**Search among crystals of space group C222 for a given formation energy**

A crystal with a formation energy of -2.789 eV/atom (tolerance 0.100 eV/atom) is sought among 9 crystals of space group C222. Each candidate is calculated in turn, using LDA in VASP 6.6.1. From earlier calculations, the volume per atom is available for every candidate. These values are tabulated below.

```
candidate   volume per atom (Å³)
NbSi4Ge6Sn                  22.7
Li2AgAu5                    15.5
Nb3WO8                      11.1
SrLa3Si8                    20.9
ZrGe2O6                     19.0
TiNb2Si6                    14.1
NbW2Si6                     13.5
NbV3O8                      11.0
WMo2Si6                     13.1
```

For crystals of space group C222, a larger volume per atom has mostly been found together with a higher formation energy in earlier results. The next candidate was selected on this basis. The first candidate is ZrGe2O6. Its formation energy comes out as -2.392 eV/atom. This is too high, so a crystal with a smaller volume per atom is taken next: Li2AgAu5, with 15.5 Å³. It gives -0.349 eV/atom. Departure from the rule of thumb at Li2AgAu5: the result moved away from the target. More than the volume per atom is involved. The search is continued. To bring the value down, Nb3WO8 is calculated (volume per atom 11.1 Å³, smaller): -2.784 eV/atom. This matches the target within the tolerance, and the search ends with this crystal.